Among 10 crystals that contain zinc, one with a band gap of 2.101 eV, within 0.100 eV, is sought. Calculations use PBEsol in CP2K, for one candidate at a time. These calculations start from structures relaxed beforehand with r2SCAN.

We already know the mean atomic mass of every candidate. The values are listed here.

| candidate | mean atomic mass (u) |
|---|---|
| MgZnSi2GeO8 (Cm) | 26.65 |
| SrTiZnNi2 (Amm2) | 63.65 |
| CaZn2P2 (P-3m1) | 46.56 |
| Zn2SiSnO6 (P2_1/c) | 37.35 |
| Mg2ZnCdSe4 (P4/mmm) | 67.79 |
| ZnSiO3 (R-3) | 28.29 |
| ZnAg2O4 (I4_1/a) | 49.30 |
| Zn2CdCu (P4/mmm) | 76.68 |
| ZnCu2 (I4/mmm) | 64.16 |
| MgZn2O3 (Cmc2_1) | 33.84 |

For crystals that contain zinc, a higher mean atomic mass mostly goes with a smaller band gap. The search uses this trend to pick candidates.

For CaZn2P2, the first candidate, the band gap is 0.755 eV. Since the result is too low, ZnSiO3 comes next. Its mean atomic mass of 28.29 u is lower. The calculation gives 3.811 eV. The last two results suggest, on a straight line, a mean atomic mass of about 38.51 u. So Zn2SiSnO6 comes next, with 37.35 u. It gives 2.079 eV. The crystal matches the target within the tolerance. The search ends.